### Tuning the mean nearest-neighbour distance of HfPtS4 (P2/m) through the biaxial strain in the (100) plane

Using PBE+D3(BJ) in GPAW 26.7.0, we determine the biaxial strain in the (100) plane at which HfPtS4 (P2/m) attains a mean nearest-neighbour distance of 2.455 Å, to within 0.001 Å. We compute this quantity only at 0, +0.8, +1.6 and +2.4 %.

A first calculation at 0 % gives 2.446 Å. The value so far is too low. Since stretching a crystal usually moves its atoms apart, the next run uses +0.8 %, which gives 2.449 Å. From a linear estimate, the target lies at about +2.40 %. The nearest setting we can use is +2.4 %, and it yields 2.456 Å. With this value inside the tolerance around the target of 2.455 Å, the search concludes.